Let us find the strain along [11-20] under uniaxial stress at which SnPb2Te2Se (P-3m1) reaches a density of 7.692 g/cm³, to within 0.005 g/cm³. We try settings one at a time, calculating each with VASP 6.6.1 at the PBEsol level. For this exercise, a calculation can be done at -1.2, 0, +1.2 and +2.4 %, but not in between or beyond these values.

As a starting point we take −1.2 %, which gives 7.793 g/cm³. So far the result is too high. Here it helps that stretching a crystal usually lowers its density. Following that, we move to +1.2 %, which gives 7.725 g/cm³.

A straight line through the last two runs reaches the target at about +2.4 %. The nearest available setting is +2.4 %, and it gives 7.693 g/cm³. This is within the tolerance, so the search ends here.